### Which biaxial strain in the (001) plane gives BaTiO3 (P4mm) the right minimum direct gap

We want to find the biaxial strain in the (001) plane at which BaTiO3 (P4mm) has a minimum direct gap of 2.692 eV, give or take 0.010 eV. To get there, we run rSCAN in Quantum ESPRESSO 7.5. For the structures, we started from ones relaxed with PBE. The runs are limited to -0.75, 0, +0.75 and +1.5 %, with nothing in between.

At 0 %, the result is 2.855 eV. The value is above the target, but one run doesn't tell us which way to move. At +0.75 % we get 2.774 eV. If you draw a straight line through the last two points, it reaches the target near +1.51 %. So we go to +1.5 %, the closest available, and get 2.694 eV. This result meets the target within the tolerance, and with three runs made, we're finished.

All the runs we just went through are collected below, in the order they were made.

| strain (%) | minimum direct gap (eV) |
|---|---|
| 0 | 2.855 |
| 0.75 | 2.774 |
| 1.5 | 2.694 |